At what share of Ti replaced by Nb does the density of Ti3TaAl8 (Cm) reach 5.005 g/cm³, within 0.070 g/cm³? Calculations with PET-OMAD-S in UPET 0.3.1 are used to answer this. Calculations are available only at 0, 33.3, 66.7 and 100 %.

The search begins at 0 %, with a result of 4.795 g/cm³. The value from the first run, at the end of the range, is too low. The search therefore continues on the one remaining side with 66.7 %, which yields 5.530 g/cm³. A straight line through the two latest runs meets the target at roughly 19 %. The next run is therefore at 33.3 %, the nearest available setting, giving 5.161 g/cm³. The search ends without a match. Settings 0 % and 33.3 % are neighbours and bracket 5.005 g/cm³, yet both results fall outside the tolerance. The nearest result is 5.161 g/cm³, from 33.3 %, and a straight line between the two gives the target at roughly 19 %.